The goal is a minimum direct gap of 1.3 eV, within 0.1 eV, among 14 crystals that contain phosphorus. We calculate candidates one by one with PBE+D3(BJ) in VASP 6.6.1. For each candidate, we already know the formation energy from previous calculations. The table collects these values.

| candidate | structure | formation energy (eV/atom) |
|---|---|---|
| AlGa2B3P6 | Amm2 | 0.52 |
| SiPCl | Ima2 | −0.16 |
| NaPBr4 | Cmcm | −0.78 |
| AlInPCl | R3m | −0.55 |
| Al2AsP | R3m | −0.49 |
| SiGeP2 | Cm | −0.07 |
| NaCdP | P6_3mc | −0.24 |
| TaPF8 | Cmmm | −2.53 |
| AlInAsP | P3m1 | −0.29 |
| SiPBr | Ima2 | −0.08 |
| LiP2HO6 | R32 | −1.56 |
| SbPF10 | P-1 | −2.32 |
| Al2B4PN5 | Amm2 | −0.34 |
| SnPbP2 | R3m | 0.13 |

For crystals that contain phosphorus, earlier results link a higher formation energy to a smaller minimum direct gap in most cases, and we pick candidates accordingly.

The first candidate is TaPF8, and its minimum direct gap comes out as 2.6 eV. The result is too high. Next comes LiP2HO6, whose formation energy is higher at −1.56 eV/atom, and it yields 3.3 eV. For LiP2HO6, the value goes the wrong way, which shows that the formation energy is not all that counts. We need a lower result, so we take SiGeP2, with a higher formation energy of −0.07 eV/atom. The calculation gives 0.4 eV. From the last two points, a straight line gave about −0.53 eV/atom for the formation energy at the target. AlInPCl, with −0.55 eV/atom, was nearest among those left and gave 1.4 eV. This is the crystal we look for, and no further candidates are needed.